**Adjustment of biaxial strain in the (110) plane to reach a prescribed volume per atom for CdO (rock salt)**

For CdO (rock salt), the biaxial strain in the (110) plane giving a volume per atom of 13.271 Å³ within 0.030 Å³ is located with r2SCAN-L calculations in VASP. Results can be obtained at -1, 0, +1 and +2 % and at no intermediate or additional settings.

The calculation at 0 % yields 13.317 Å³. It is known that stretching a crystal usually gives it more volume. With the current value too high, -1 % was therefore chosen next, and 13.191 Å³ was obtained. The target of 13.271 Å³ is bracketed by the adjacent settings -1 % and 0 %, neither of which is close enough. The best available result is therefore 13.317 Å³, from 0 %. A straight line between the two results reaches 13.271 Å³ at approximately -0.4 %.